Search among 8 films that contain aluminium for an ionisation energy of 7.01 eV, within 0.02 eV. Each candidate is calculated separately with PBE0@PBE, using GPAW. Before these calculations, the structures were relaxed with PBE.

Earlier calculations give the band gap for each candidate, as listed below.

| candidate | crystal structure | film | band gap (eV) |
|---|---|---|---|
| Al3BP4(010) | Cm | 9.3 Å | 2.878 |
| AlP(11-20) | wurtzite | 7.8 Å | 3.322 |
| AlIn2AsP2(11-20) | P3m1 | 8.3 Å | 2.691 |
| AlN(110) | zinc blende | 15.6 Å | 4.718 |
| GaAlP2(11-20) | P3m1 | 5.8 Å | 2.531 |
| AlB2N3(100) | I-4m2 | 6.8 Å | 3.572 |
| Al3Ga2As2P3(100) | Imm2 | 7.9 Å | 2.631 |
| Al2AsP(010) | Cm | 17.9 Å | 2.381 |

Within films that contain aluminium, earlier results show that candidates with a larger band gap mostly have a higher ionisation energy. The next candidate is chosen accordingly.

1. We start with Al3BP4(010). The result is 6.27 eV.
2. To raise the result, AlN(110) is taken next, with a larger band gap of 4.718 eV. It gives 7.01 eV.

The tolerance is met, and the search ends with this crystal.